For ZnO (rock salt), the share of Zn replaced by Cu is sought at which the longitudinal speed of sound equals 6.00 km/s within 0.03 km/s. The search uses SevenNet-l3i5 as implemented in SevenNet. Only the settings 0, 25, 50, 75 and 100 % are available for these runs.

The search begins at 50 %, where the value is 5.93 km/s. That is too low, but which way to go is not yet known from one run. A trial at 0 % gives 6.17 km/s.

On a linear estimate from the two most recent runs, the target lies near 35 %. A run at 25 %, the nearest available setting, gives 6.01 km/s. That lies within tolerance of the target of 6.00 km/s, and the search stops after three runs.